Which strain along [0001] under uniaxial stress gives Ta3AlC2 (P6_3/mmc) a volume per atom of 13.00 Å³, within 0.01 Å³, is determined here by calculations with PBEsol in GPAW. Runs could be performed at -1, 0, +1 and +2 % and at no other settings.

The search begins at +2 %, which gives 13.22 Å³.

The value so far was too high. Since stretching a crystal usually gives it more volume, the next run moved to +1 %, which gave 13.14 Å³.

The last two runs, joined by a straight line, point to about −0.8 %. The closest available setting, −1 %, gives 13.01 Å³.

The result falls within the tolerance, which concluded the search.